The task is to determine at which share of P replaced by N the shear modulus of BP (zinc blende) comes to 166 GPa within 10 GPa. Each run is a PBEsol calculation in VASP. Only the settings 0, 33.3, 66.7 and 100 % are open to calculation, so the search proceeds over this list alone.

At 66.7 %, the starting point, the result is 251 GPa. Because the value is too high and one point fixes no direction, we take a second point at 33.3 %, where we find 190 GPa. The value moved the right way, though not far enough. A run further on, at 0 %, gives 164 GPa. The result lies within the tolerance, and the search for 166 GPa is complete after three runs. To hit 166 GPa exactly, interpolation between the runs suggests a setting of about 2.6 %.